**Which thickness of a film with (110) faces yields the wanted electron affinity for PbS (rock salt)**

Task: find the thickness of a film with (110) faces at which the electron affinity of PbS (rock salt) reaches 3.46 eV, within 0.03 eV. Calculations with PBE in GPAW answer this. These calculations used structures already relaxed with PBEsol. Runs are possible only at 4.2, 8.3, 12.5 and 16.7 Å.

The first run, at 4.2 Å, gives 2.89 eV. Run one took an extreme setting and fell short. Settings on one side are all that is left. Trying 8.3 Å gives 3.16 eV. The change helped but did not suffice. At 12.5 Å, further along, the value is 3.33 eV. That step moved toward the target, not far enough. A run at 16.7 Å yields 3.47 eV. That is within the tolerance of the target, so the search ends.